On the choice of biaxial strain in the (0001) plane that gives MgZnO2 (P3m1) a desired volume per atom

We ask what biaxial strain in the (0001) plane brings the volume per atom of MgZnO2 (P3m1) to 12.584 Å³, allowing a deviation of 0.040 Å³. The answer is sought through calculations with PBE in SIESTA. The calculations, however, can be carried out only at the settings -1.5, 0, +1.5 and +3 %, and the answer must therefore be sought among these values.

The search opens with a run at +3 %, which gives 12.858 Å³. It is known that stretching a crystal usually gives it more volume. With the current value too high, this fixes the side on which the search must continue, and the run with +1.5 % returned 12.611 Å³. This lies within the tolerance, and the search ends here.